### Finding the pressure that gives In5AsP4 (I-4) the volume per atom we want

Our goal here is a volume per atom of 24.8 Å³ for In5AsP4 (I-4), within 0.1 Å³. We vary the pressure and calculate each setting with PBE in VASP. The settings we can actually compute are 0, 2, 4 and 6 GPa, and that is the full list.

We begin with 0 GPa, which gives 27.0 Å³. Right now we are too high. Here the physics helps: pressure lowers the volume per atom. That points us to 4 GPa, which gives 25.4 Å³. Fitting a straight line to the last two results, we land at roughly 5.5 GPa. The closest setting is 6 GPa, and there we get 24.8 Å³. We now hit 24.8 Å³ within the tolerance, which finishes the search after three runs.